The search covers 10 crystals that contain gold, with the goal of an elastic constant C33 of 431.4 GPa within 9.0 GPa. One candidate at a time is calculated with SevenNet-l3i5, run in SevenNet 0.13.0. The table below gives the volume per atom of each candidate, taken from earlier calculations.

```json
[
  {"candidate": "NaAuO", "structure": "P4/mmm", "volume per atom (Å³)": 16.048},
  {"candidate": "Ga2FeAu", "structure": "P4/mmm", "volume per atom (Å³)": 14.378},
  {"candidate": "InCoAu", "structure": "P6_3/mmc", "volume per atom (Å³)": 16.552},
  {"candidate": "AgAu2Pd", "structure": "P-6m2", "volume per atom (Å³)": 17.431},
  {"candidate": "Cu3AuO2", "structure": "R-3m", "volume per atom (Å³)": 13.976},
  {"candidate": "Ni2AuSn", "structure": "P-6m2", "volume per atom (Å³)": 16.891},
  {"candidate": "Cu3AuSn4", "structure": "P-3m1", "volume per atom (Å³)": 20.348},
  {"candidate": "Au8Sn", "structure": "I4/mmm", "volume per atom (Å³)": 18.779},
  {"candidate": "Al2CuAuO4", "structure": "P-6m2", "volume per atom (Å³)": 10.880},
  {"candidate": "Ga2CuAuSe4", "structure": "I-4", "volume per atom (Å³)": 24.108}
]
```

Earlier results for crystals that contain gold show that those with a larger volume per atom mostly have a lower elastic constant C33. This trend guides the choice of the next candidate.

For InCoAu, the first candidate, the result is 257.0 GPa.

As the result falls short of the target, we turn to a crystal with a smaller volume per atom, namely Al2CuAuO4 (10.880 Å³), which yields 437.0 GPa.

That value is close enough to the target of 431.4 GPa, so this crystal is the one sought.